# Setting the biaxial strain in the (010) plane for a given density of HfWO5 (Pm)

This page records a search for the biaxial strain in the (010) plane that gives HfWO5 (Pm) a density of 7.867 g/cm³, within 0.020 g/cm³. All runs were made with PBEsol in Quantum ESPRESSO 7.5. Runs may be carried out at -3, -2, -1 and 0 %, and at no other settings.

The first run is made at 0 %, and 7.717 g/cm³ is obtained. Because stretching a crystal usually lowers its density, a value that is too low indicates on which side the next setting should lie. The setting -2 % was taken and yielded 8.015 g/cm³. Linear estimation from the last two runs points to about -1.0 %, so -1 % is used as the nearest setting. This yields 7.864 g/cm³. The target of 7.867 g/cm³ is met at -1 %, with 7.864 g/cm³. Three runs were needed.